# Screening crystals that contain indium by transverse speed of sound

Among 12 crystals that contain indium, we look for one with a transverse speed of sound of 2.1 km/s, to within 0.1 km/s. Candidates are calculated one after another with PET-MAD-S 1.6+D3(BJ) in UPET. The mean atomic mass is already known for each candidate and is listed below.

```
candidate                mean atomic mass (u)
AlGa3In4Sb8 (I-4m2)                    104.34
AlGa3In2AsP5 (P1)                       57.97
Ga3In3Sb2As2P2 (Pmn2_1)                 84.08
ZnAlInS4 (I-4)                          47.92
Sc3Al2InN6 (Cm)                         32.31
Sc2AlIn3N6 (Cm)                         45.45
ScInN2 (I4_1/amd)                       46.95
In2CS (P3m1)                            68.43
ScInN2 (R-3m)                           46.95
AlIn6As7 (R3m)                          88.60
YSc2InN4 (P2/m)                         43.71
ScInN2 (R3m)                            46.95
```

In earlier results for crystals that contain indium, the mean atomic mass and the transverse speed of sound mostly move in opposite directions: a higher mean atomic mass, a lower transverse speed of sound. This trend guides the search among the candidates.

Ga3In3Sb2As2P2 is calculated first and gives 2.4 km/s. Too high, so a higher mean atomic mass is chosen: AlIn6As7, at 88.60 u. Result: 2.2 km/s. This is the crystal that was looked for. The search took two runs.